### Finding the share of F replaced by O that gives NaCoF4 (Cmmm) a chosen lattice parameter b

For NaCoF4 (Cmmm), we look for the share of F replaced by O at which the lattice parameter b equals 7.089 Å within 0.002 Å. Each run uses PBEsol in VASP 6.6.1. Our calculations admit no settings other than 0, 6.25, 12.5 and 25 %.

A first calculation at 0 % returns 7.111 Å. An extreme setting starts the search, and its result exceeds the target. This leaves candidates on one side only. Among them, 12.5 % comes next and gives 7.089 Å. The result is close enough to the target of 7.089 Å, so no further run is needed.